### Choosing strain along [11-20] under uniaxial stress to set the volume per atom of W2Te3Se (P3m1)

The aim is to find the strain along [11-20] under uniaxial stress at which W2Te3Se (P3m1) has a volume per atom of 24.506 Å³, to within 0.040 Å³. I use rev-vdW-DF2 in VASP. Runs are available at -2.4, -1.2, 0, +1.2 and +2.4 % and at no other settings.

The first run, at 0 %, gives 24.163 Å³. Result so far: too low. It is known that stretching a crystal usually gives it more volume, which points to +1.2 %. That run gives 24.331 Å³.

A straight line through the last two runs reaches the target at about +2.5 %. The nearest available setting is +2.4 %, which gives 24.503 Å³. That meets the target: at +2.4 %, the value is 24.503 Å³, after three runs.